Selecting by density among crystals of two elements

In this section I look among 8 crystals of two elements for one whose density is 2.582 g/cm³, to within 0.200 g/cm³. Each candidate was calculated in turn with PBE, using the unnamed code. I list here the mean atomic mass of the candidates, a quantity already available for all of them.

| candidate | structure | mean atomic mass (u) |
|---|---|---|
| SiB5 | I4/mmm | 14 |
| Hf4Br | F-43m | 159 |
| Cs4Zn | I422 | 119 |
| YSi | Cmcm | 58 |
| BiTe | zinc blende | 168 |
| HfF5 | Cmmm | 46 |
| Cd6Te | P4/mmm | 115 |
| PbTe | P4mm | 167 |

Among crystals of two elements, a higher mean atomic mass has mostly gone together with a higher density in earlier results, and I let this guide my choice.

For Hf4Br, the first candidate, I obtain 8.913 g/cm³. Since the value exceeds the target, the next candidate should have a lower mean atomic mass. I chose HfF5 (46 u) and obtained 3.847 g/cm³. On a linear estimate, the target corresponds to a mean atomic mass of about 18 u. Among the candidates not yet tried, SiB5 is closest with 14 u. Its result is 2.553 g/cm³. With this, I have found the crystal sought. The search took three runs.